**Which of the films with (11-20) faces meets a set ionisation energy**

Among 16 films with (11-20) faces, we look for an ionisation energy of 6.441 eV within 0.100 eV. Candidates are run one after another with PBEsol in SIESTA. All crystal structures used here come from an earlier relaxation with PBE.

Known values of the band gap, taken from earlier calculations, are given for all candidates in the table.

\begin{tabular}{lrrr}
\hline
candidate & crystal structure & film & band gap (eV) \\
\hline
MgZnO2(11-20) & R-3m & 7.6 Å & 0.70 \\
Si6GeC(11-20) & P3m1 & 3.7 Å & 0.74 \\
MgScGaO4(11-20) & R3m & 5.0 Å & 3.03 \\
Ge2Sn(11-20) & P3m1 & 6.4 Å, H-capped & 0.99 \\
GaAlP2(11-20) & P3m1 & 5.8 Å & 1.11 \\
Pb3Se2S(11-20) & P-3m1 & 4.3 Å & 1.65 \\
YAlO3(11-20) & R-3c & 10.6 Å & 3.99 \\
LiBC(11-20) & P6\_3/mmc & 6.9 Å & 1.03 \\
CdHgAsI(11-20) & R3m & 4.6 Å & 2.20 \\
Ba2AgAuBi2(11-20) & P-6m2 & 10.0 Å & 0.39 \\
BaMnO3(11-20) & P6\_3/mmc & 5.8 Å & 0.29 \\
Zn4CdSeS4(11-20) & R3m & 3.9 Å & 2.95 \\
CaZn2Sb2(11-20) & P-3m1 & 9.0 Å & 0.90 \\
GaInAsP(11-20) & R3m & 8.3 Å & 1.28 \\
AlGaAsN(11-20) & P3m1 & 5.4 Å & 0.46 \\
Si2GeSn(11-20) & R3m & 8.2 Å, H-capped & 1.12 \\
\hline
\end{tabular}

The choice is guided by earlier results for films with (11-20) faces: where the band gap is larger, the ionisation energy is mostly higher as well.

1. First up is Zn4CdSeS4(11-20): 6.259 eV.
2. The value lies below the target. Next is MgScGaO4(11-20), whose band gap of 3.03 eV is larger, and it gives 5.565 eV.
3. This run on MgScGaO4(11-20) went the wrong way, showing that band gap is not the only factor. We continue the search. Since the result falls short, the next pick has a larger band gap: YAlO3(11-20) at 3.99 eV, yielding 6.442 eV.

That matches the target of 6.441 eV, and the search among crystals stops here.